## A search among crystals that contain chlorine for a chosen density

Of 10 crystals that contain chlorine, the aim was to identify one with a density of 4.62 g/cm³, to within 0.10 g/cm³. The density was obtained with PBEsol in Quantum ESPRESSO, candidate by candidate.

The mean atomic mass of each candidate was already known and is listed in the following table.

| candidate | structure | mean atomic mass (u) |
|---|---|---|
| Hf2Si2PCl | P4mm | 79.93 |
| CsAu2Cl3 | Cmcm | 105.53 |
| CaVCl5 | C2/c | 38.32 |
| Cs4NaLiSb2Cl12 | I4/mmm | 61.52 |
| K2AgSbCl6 | Fm-3m | 52.05 |
| In2CuAgCl8 | P-4 | 57.05 |
| LiCuBrCl | Pm | 46.46 |
| Cu4Cl2O | I4/mmm | 48.73 |
| Sr2ClF3 | Pn-3m | 44.61 |
| Li6NCl3 | P-3m1 | 16.20 |

In selecting candidates, I relied on the trend found earlier for crystals that contain chlorine: those with a higher mean atomic mass mostly showed a higher density.

First, In2CuAgCl8 was calculated, with a result of 3.39 g/cm³. This was too low, so a crystal with a higher mean atomic mass was tried next: Cs4NaLiSb2Cl12, with a mean atomic mass of 61.52 u. It gave 3.42 g/cm³. To bring the value up, the search moved to a higher mean atomic mass: Hf2Si2PCl, with 79.93 u, gave 8.02 g/cm³. No candidate was found to meet the requirement. From the computed values and the search rule, the mean atomic mass of the wanted crystal was expected to lie between 61.52 u and 79.93 u. None of the candidates not yet calculated fell there. The best result remained 3.42 g/cm³, obtained for Cs4NaLiSb2Cl12, after three runs in total.